### Reaching a set entropy at 298 K in ScN (rock salt) by varying the share of Sc replaced by In

Goal: find the share of Sc replaced by In at which ScN (rock salt) has an entropy at 298 K of 18 J/(K·mol of atoms) (±1 J/(K·mol of atoms)). All runs used PET-OMAD-S in UPET. Runs are only available at 0, 25, 50, 75 and 100 %.

Starting at 100 %: 24 J/(K·mol of atoms). The value from the first run, at the edge of the available settings, is too high. That leaves one direction only, and 75 % gives 22 J/(K·mol of atoms).

Drawing a straight line through the last two results gives about 25 %. At 25 %, the closest setting, the result is 18 J/(K·mol of atoms). That is within the tolerance, so the search stops here.